# The search for a specified mean nearest-neighbour distance among crystals of space group P6_3/mmc

Using LDA in SIESTA 5.4.2, we calculate the mean nearest-neighbour distance of one candidate after another from 8 crystals of space group P6_3/mmc until one comes within 0.030 Å of 2.147 Å. The mean atomic mass is already known for every candidate and is listed in the table below.

| candidate | mean atomic mass (u) |
|---|---|
| SiC | 20.05 |
| BaAgP | 92.06 |
| Nb2AlC | 56.20 |
| Cu3Sn | 77.34 |
| WB2 | 68.49 |
| SrIrAs | 118.25 |
| Ti3SiC2 | 32.62 |
| NaS | 27.52 |

Since earlier results for crystals of space group P6_3/mmc show the mean nearest-neighbour distance mostly to be larger when the mean atomic mass is higher, the candidates are chosen with this in mind.

We start with SrIrAs. Its mean nearest-neighbour distance is 2.692 Å. That is too high, so the next candidate is a crystal with a lower mean atomic mass: WB2, whose mean atomic mass is 68.49 u. It gives 1.924 Å. Assuming a straight line through the last two results gives an estimated mean atomic mass of 82.94 u. Of the candidates still open, Cu3Sn, with 77.34 u, is closest. It gives 2.559 Å. At this point the search stops. To fit, a crystal would need a mean atomic mass somewhere between 68.49 u and 77.34 u, as the rule behind the search and the values obtained so far suggest. None of the untried candidates has a mean atomic mass in that interval. The nearest value was 1.924 Å, for WB2.